The question is at which pressure the density of TiO2 (Fd-3m) comes to 1.82 g/cm³, within 0.01 g/cm³. It was answered by calculations with PBE using VASP. Results can be obtained at 0, 1.5, 3 and 4.5 GPa, and at no other settings.

Initially, a value of 1.79 g/cm³ was obtained at 0 GPa. Because pressure raises the density, a value that is too low indicates on which side the next setting should lie. Accordingly, 1.5 GPa was tried, with a result of 1.82 g/cm³. With this, the target was reached to within the tolerance after two runs in total.